We look for a transverse speed of sound of 1.910 km/s, within 0.050 km/s, among 8 crystals with the hcp structure. The candidates are calculated one after the other with SevenNet-l3i5, run in SevenNet 0.13.0.

Earlier calculations provide a useful starting point. The table lists the mean nearest-neighbour distance of every candidate.

| candidate | mean nearest-neighbour distance (Å) |
|---|---|
| Tc | 2.73 |
| Y | 3.55 |
| Sc | 3.23 |
| Ir | 2.72 |
| Ti | 2.87 |
| Pd | 2.79 |
| Be | 2.23 |
| Al | 2.83 |

In earlier results for crystals with the hcp structure, crystals with a larger mean nearest-neighbour distance mostly show a lower transverse speed of sound. The choice of candidate follows this trend.

The first candidate is Ir, which gives 2.251 km/s. The value is above the target. We therefore choose Al, which has a larger mean nearest-neighbour distance of 2.83 Å, and obtain 2.521 km/s. For Al the value went the wrong way, although the rule of thumb said otherwise. The mean nearest-neighbour distance alone does not decide the outcome, and we continue. We are above the target, so the next crystal should have a larger mean nearest-neighbour distance. Ti fits, with 2.87 Å, and gives 1.928 km/s. This crystal meets the target of 1.910 km/s. The search took three runs.